## Locating the share of Ge replaced by Sn at which Si11Ge3C2 (Cm) attains a given mean nearest-neighbour distance

Using PBE in SIESTA, we determined the share of Ge replaced by Sn required for the mean nearest-neighbour distance of Si11Ge3C2 (Cm) to equal 2.1988 Å within 0.0020 Å. Runs are available at 0, 33.3, 66.7 and 100 % and at no other settings.

At 0 %, the initial run gave a value of 2.1733 Å. An extreme setting was used for the first run, and its value fell short of the target. The remaining candidates therefore all lay to one side of it. Moving to 33.3 % gave 2.1856 Å.

A linear estimate based on the last two runs places the target near 69 %. We therefore calculated at 66.7 %, the closest available setting, and obtained 2.1994 Å. The result is within the tolerance, and no further runs were needed. In total the search took three runs.